### Matching the band gap of WSeS (Cm) to a target by changing the biaxial strain in the (001) plane

We search for the biaxial strain in the (001) plane that brings the band gap of WSeS (Cm) to 0.84 eV ± 0.01 eV. All runs use PBE+D3(BJ) in VASP 6.6.1. Calculations can be done at -2, -1, 0, +1 and +2 % only.

First run: -2 %, giving 0.96 eV. The first run used a setting at one end of the range. Its result was too high. Only settings on one side remain, so the next run uses 0 %. It gives 0.90 eV.

A linear estimate from the last two runs puts the target near +2.0 %. We run at +2 %, the closest setting, and get 0.84 eV. The result meets the target of 0.84 eV within the tolerance. The search ends after three runs.

Runs, in the order they were made:

```
strain (%)  band gap (eV)
-2                   0.96
0                    0.90
2                    0.84
```